I want to find, among 12 crystals of space group R-3, one with a mean nearest-neighbour distance of 2.48 Å within 0.02 Å. Each candidate is calculated separately with LDA in VASP. Below is the mean atomic mass of every candidate, known before the search.

| candidate | mean atomic mass (u) |
|---|---|
| Al2O3 | 20.39 |
| MgGeO3 | 28.99 |
| CrAuC2O6 | 36.90 |
| Ba2LaTaO6 | 69.05 |
| ZnSnO3 | 46.42 |
| La2LuAlO6 | 57.58 |
| LiAsO3 | 25.97 |
| YMo6S8 | 61.41 |
| Sr2TaBiO6 | 66.12 |
| AlGa3O6 | 33.21 |
| Li2TiMoO6 | 25.37 |
| HgSnS3 | 83.10 |

Among crystals of space group R-3, a higher mean atomic mass has mostly gone with a larger mean nearest-neighbour distance in earlier results, and this guides my choice. The first candidate is CrAuC2O6. Its mean nearest-neighbour distance is 1.47 Å. Since that falls short, I pick HgSnS3, with the higher mean atomic mass of 83.10 u. Its result is 2.47 Å. The result is within the tolerance, so this is the crystal I wanted.